We look for the strain along [100] under uniaxial stress that brings the mean nearest-neighbour distance of Zn3HgSe2S2 (Cm) to 2.437 Å within 0.001 Å, using MACE-MPA-0 in MACE. Runs are possible at -1.5, -0.75, 0, +0.75 and +1.5 %, and at no other setting.

A first run at 0 % returns 2.429 Å. We know that stretching a crystal usually moves its atoms apart. With the current value too low, this points to +1.5 %, which yields 2.437 Å. That is close enough to the target 2.437 Å, and the search ends. It takes two runs in total.